One at a time, 14 films that contain titanium are calculated with PBE in the unnamed code until one reaches a density of states near the Fermi level of 1.11 states/eV per atom, within 0.03 states/eV per atom. For each candidate, the mean nearest-neighbour distance from earlier calculations is as follows:

```json
[
  {"candidate": "TiV4Si3(101)", "crystal structure": "I4/mcm", "film": "10.6 Å", "mean nearest-neighbour distance (Å)": 2.463},
  {"candidate": "Ti2SeS(100)", "crystal structure": "Imm2", "film": "5.0 Å", "mean nearest-neighbour distance (Å)": 2.474},
  {"candidate": "ZrTiN2(11-20)", "crystal structure": "R-3m", "film": "7.8 Å", "mean nearest-neighbour distance (Å)": 2.093},
  {"candidate": "Ti2MnCo(110)", "crystal structure": "P4/mmm", "film": "4.2 Å", "mean nearest-neighbour distance (Å)": 2.415},
  {"candidate": "LiTiO2(100)", "crystal structure": "I4_1/amd", "film": "8.1 Å", "mean nearest-neighbour distance (Å)": 1.989},
  {"candidate": "TiCoSi(10-10)", "crystal structure": "P-62m", "film": "15.6 Å", "mean nearest-neighbour distance (Å)": 2.409},
  {"candidate": "TiS(10-10)", "crystal structure": "NiAs type", "film": "5.6 Å", "mean nearest-neighbour distance (Å)": 2.423},
  {"candidate": "Ti3Co2NiSi3(110)", "crystal structure": "Amm2", "film": "3.5 Å", "mean nearest-neighbour distance (Å)": 2.349},
  {"candidate": "TiTaC2(11-20)", "crystal structure": "R-3m", "film": "6.2 Å", "mean nearest-neighbour distance (Å)": 2.086},
  {"candidate": "HfTiN2(001)", "crystal structure": "Pmmn", "film": "18.7 Å", "mean nearest-neighbour distance (Å)": 2.157},
  {"candidate": "HfTiCN(11-20)", "crystal structure": "R3m", "film": "4.7 Å", "mean nearest-neighbour distance (Å)": 2.104},
  {"candidate": "Ti2CuSi(010)", "crystal structure": "–", "film": "7 Å, Cu at the surface", "mean nearest-neighbour distance (Å)": 2.464},
  {"candidate": "Ti5Si3C2(010)", "crystal structure": "–", "film": "9 Å, C at the surface", "mean nearest-neighbour distance (Å)": 2.139},
  {"candidate": "Ti2AlGa(110)", "crystal structure": "Pmmm", "film": "9.3 Å", "mean nearest-neighbour distance (Å)": 2.774}
]
```

Within films that contain titanium, earlier results indicate that the density of states near the Fermi level is mostly higher where the mean nearest-neighbour distance is larger. This guides which candidate comes next.

1. Candidate one is ZrTiN2(11-20), at 0.53 states/eV per atom.
2. This is too low, so the next candidate has a larger mean nearest-neighbour distance: Ti2SeS(100), at 2.474 Å. It gives 0.90 states/eV per atom.
3. The last two results, joined by a straight line, place the target at a mean nearest-neighbour distance of about 2.690 Å. Ti2AlGa(110), at 2.774 Å, is nearest and gives 1.13 states/eV per atom.

This is the crystal the search was looking for.